## A wanted effective electron mass among crystals that contain potassium: search notes

I look among 8 crystals that contain potassium for one with an effective electron mass of 0.480 mₑ, to within 0.009 mₑ. Each candidate is calculated in turn with LAK in VASP. The geometries come from an earlier relaxation with PBEsol. Table of band gap for the candidates, taken from earlier calculations:

\begin{tabular}{lr}
\hline
candidate & band gap (eV) \\
\hline
K4Cl3F (Pm-3m) & 5.57 \\
CsKIBr (P4mm) & 4.37 \\
K3NaCr2O8 (P-3m1) & 3.26 \\
K4ClF3 (Pm-3m) & 5.99 \\
K2Ge2I3Br3 (Cm) & 0.59 \\
KAgH2O2 (Pma2) & 1.76 \\
K2SnPbO3 (C2) & 1.53 \\
KSrHfBiO6 (P4\_2/mmc) & 1.06 \\
\hline
\end{tabular}

For crystals that contain potassium, earlier results suggest that the effective electron mass is mostly larger where the band gap is larger. I pick candidates on that basis.

Run 1 is CsKIBr, giving 0.371 mₑ. That is below the target. I move to a larger band gap and take K4Cl3F (5.57 eV), which gives 0.478 mₑ. This is the crystal I was looking for, and the search ends after two runs.